For MgCdTe2 (P4/mmm), the strain along [001] under uniaxial stress is sought at which the maximum zone-centre phonon frequency without LO shift comes to 175.08 cm⁻¹, within 2.00 cm⁻¹. Each run is a calculation with PBEsol in SIESTA. The set of settings at which calculations were possible is limited to -1.5, -1, -0.5 and 0 %.

Calculated at 0 %, the value is 168.80 cm⁻¹.
A value that is too low at an extreme setting leaves only one direction open. Accordingly, -1 % was examined next, and it gave 180.36 cm⁻¹.
Drawing a straight line through the two most recent results suggests about -0.54 %. The run is therefore made at -0.5 %, the nearest available setting, and yields 170.45 cm⁻¹.
The search ends without a suitable setting. Although 175.08 cm⁻¹ lies between the results for -1 % and -0.5 %, which are adjacent among the available settings, both fall outside the tolerance. Of these, -0.5 % comes closest, giving 170.45 cm⁻¹, and a straight line between the two results would reach the target near -0.73 %.